# Identifying a crystal with the required band gap among crystals of three elements

The aim is to identify which of 10 crystals of three elements has a band gap of 1.966 eV, within 0.100 eV. The band gap is calculated for one candidate at a time, using RPBE in Quantum ESPRESSO 7.5. Prior to these calculations, all structures were relaxed with PBE. The mean atomic mass is already known for each candidate and is listed in the following table.

| candidate | mean atomic mass (u) |
|---|---|
| VNiPt (Imm2) | 101.6 |
| NiIrSi2 (Pmn2_1) | 76.8 |
| LiTaO3 (P4/mbm) | 47.2 |
| Mg2PCl (P3m1) | 28.8 |
| HfTiN (Pmn2_1) | 80.1 |
| LaYO3 (P3m1) | 55.2 |
| Al3Ga5O12 (P1) | 31.1 |
| Hf3GeO8 (P4/mmm) | 61.3 |
| Hf2NiRu (P4/mmm) | 129.2 |
| Si6GeC (Cm) | 31.6 |

Among crystals of three elements, a higher mean atomic mass has mostly been found together with a smaller band gap in earlier results, and the search is directed accordingly.

The first candidate is Si6GeC, whose band gap comes out as 0.000 eV.

Being below the target, this result points to a crystal with a lower mean atomic mass. Mg2PCl, whose mean atomic mass is 28.8 u, gives 2.013 eV.

With this result the search is complete after two runs. The crystal matches 1.966 eV within the tolerance.